The question is which of 9 crystals of space group I-42m has an effective hole mass of 0.47 mₑ, within 0.02 mₑ. The effective hole mass is calculated with HISS in the unnamed code, one candidate at a time. Values of the band gap from earlier calculations are available for all candidates and are given in the table.

```
candidate	band gap (eV)
Cu2HgSiS4	2.247
Mg2AlAgSe4	3.350
MgCu2SiSe4	2.617
NaZn2AlTe4	2.490
MgAg2SiSe4	2.275
Cu2HgSiSe4	1.512
Zn2AlAuTe4	2.095
Zn2AlAgTe4	2.422
Mg2GaAgTe4	2.568
```

The choice was guided by earlier results for crystals of space group I-42m, in which a larger band gap usually accompanied a larger effective hole mass. A calculation for NaZn2AlTe4, the first candidate, yields 0.39 mₑ. As the value is below the target, MgCu2SiSe4 is chosen next for its larger band gap of 2.617 eV, and it gives 0.46 mₑ. Its result meets the target of 0.47 mₑ within the tolerance, which identifies it as the crystal sought.